Determination of the strain along [11-20] under uniaxial stress at which ScGe2SbTe5 (P3m1) attains a target volume per atom

The strain along [11-20] under uniaxial stress at which the volume per atom of ScGe2SbTe5 (P3m1) reaches 29.09 Å³, within 0.01 Å³, was sought by calculations at the rev-vdW-DF2 level with VASP 6.6.1. Only the settings -1, -0.5, 0, +0.5 and +1 % can be used for the runs.

The first run, at 0 %, gave 29.16 Å³.
So far the result is too high. It is known that stretching a crystal usually gives it more volume. Accordingly, -1 % is chosen as the next setting, and 29.03 Å³ is obtained.
The last two results, joined by a straight line, place the target at about -0.54 %. At -0.5 %, the nearest setting available, 29.09 Å³ was obtained.
The target of 29.09 Å³ is thus met within the tolerance, and the search is ended after three runs.